Using GFN1-xTB in tblite 0.8.0, we search for the strain along [010] under uniaxial stress that gives AlGa2As3 (Imm2) a mean nearest-neighbour distance of 2.445 Å, within 0.001 Å. The choice is limited to -1.6, -0.8, 0, +0.8 and +1.6 %, because runs were possible only at these settings.

The search begins at +0.8 %, and the result there is 2.447 Å.
Up to this point the value was too high. It is known that stretching a crystal usually moves its atoms apart, so the search moved to -0.8 % and obtained 2.440 Å.
A straight line through the last two runs reaches the target at about +0.34 %. The nearest available setting is 0 %, which gives 2.445 Å.
With 2.445 Å at 0 %, the target is met after three runs.